Task: find the pressure at which the mean nearest-neighbour distance of W3MoS8 (P-6m2) reaches 2.3886 Å, within 0.0009 Å. Each run calculates the mean nearest-neighbour distance with PBE+D3(BJ) in GPAW 26.7.0. Each run must use one of the following settings: 0, 1.5, 3 and 6 GPa.

Run 1 at 0 GPa: 2.4055 Å. It is known that pressure usually brings the atoms closer together. As the value so far is too high, 3 GPa is chosen next and yields 2.3963 Å.

Drawing a straight line through the last two runs puts the target at about 5.5 GPa. The run at 6 GPa, nearest to it, gives 2.3880 Å. The tolerance is met, which completes the search after three runs.

The table below lists all runs described above, in the order in which they were made.

```
pressure (GPa)	mean nearest-neighbour distance (Å)
0	2.4055
3	2.3963
6	2.3880
```